Among 17 crystals of space group R3m, one with a minimum optical phonon frequency of 82 cm⁻¹, within 4 cm⁻¹, is wanted. The calculations are done with PET-OMat-S in UPET 0.3.1, candidate by candidate. For every candidate, the mean atomic mass is already known. It is given in the following table.

```json
[
  {"candidate": "MgSiN2", "mean atomic mass (u)": 20.10},
  {"candidate": "Al5AsP4", "mean atomic mass (u)": 33.37},
  {"candidate": "SrTiNi2As2", "mean atomic mass (u)": 67.12},
  {"candidate": "AlB4P4N", "mean atomic mass (u)": 20.81},
  {"candidate": "SnC4", "mean atomic mass (u)": 33.35},
  {"candidate": "Si5GeSn2", "mean atomic mass (u)": 56.31},
  {"candidate": "GaIn4As3N2", "mean atomic mass (u)": 78.18},
  {"candidate": "CdPbTeSe", "mean atomic mass (u)": 131.55},
  {"candidate": "ZrHfAl4C5", "mean atomic mass (u)": 39.79},
  {"candidate": "Fe2CoPd", "mean atomic mass (u)": 69.26},
  {"candidate": "YZnFeO4", "mean atomic mass (u)": 39.16},
  {"candidate": "Zr2Ti2CN3", "mean atomic mass (u)": 41.53},
  {"candidate": "Pb4TeSe2S", "mean atomic mass (u)": 143.30},
  {"candidate": "Ti2AlCo", "mean atomic mass (u)": 45.41},
  {"candidate": "GaInP2", "mean atomic mass (u)": 61.62},
  {"candidate": "GaIn4P5", "mean atomic mass (u)": 68.39},
  {"candidate": "Al4PN3", "mean atomic mass (u)": 22.62}
]
```

For crystals of space group R3m, a higher mean atomic mass has mostly gone together with a lower minimum optical phonon frequency in earlier results, and this helps us decide which candidate to try.

The search starts with Pb4TeSe2S, which gives 18 cm⁻¹.

Too low. The next choice is GaIn4As3N2, with a lower mean atomic mass of 78.18 u, and it yields 29 cm⁻¹.

Since the result is below the target, we look for a lower mean atomic mass. YZnFeO4, at 39.16 u, gives 93 cm⁻¹.

Drawing a straight line through the previous two points, the target should be near a mean atomic mass of 45.87 u. The nearest remaining candidate is Ti2AlCo, at 45.41 u, which gives 85 cm⁻¹.

This result meets the tolerance, so this crystal is the one we wanted.